This section finds the biaxial strain in the (10-10) plane giving HfSiO4 (P-6m2) a strain normal to the plane of −2.793 %, within 0.300 %, using PBEsol calculations in the unnamed code. Runs exist for -2, -1, +1 and +2 % only. Other settings are not covered.

A first calculation at −1 % gives 1.309 %. +1 % is chosen next. The value so far is too high, and a crystal that is stretched in a plane usually gets thinner across it. The run with +1 % gives −1.314 %. The last two runs, joined by a straight line, give an estimate of +2.1 %. At +2 %, the nearest setting available, the result is −2.624 %. This value meets the target within the tolerance, and the search is finished after three runs.